Using SevenNet with SevenNet-0, we locate the strain along [0001] under uniaxial stress at which ZnSiO3 (R32) reaches a mean nearest-neighbour distance of 1.8574 Å to within 0.0006 Å. The available settings are limited to 0, +1.2, +2.4 and +3.6 %.

At 0 %, the first calculation yields 1.8537 Å. We know that stretching a crystal usually moves its atoms apart. As the present value is too low, the search continues with +2.4 % and obtains 1.8613 Å. The last two runs define a straight line that meets the target at about +1.2 %. We therefore calculate at +1.2 %, the nearest option, which gives 1.8574 Å. The search therefore ends after three runs, since the result falls within the tolerance.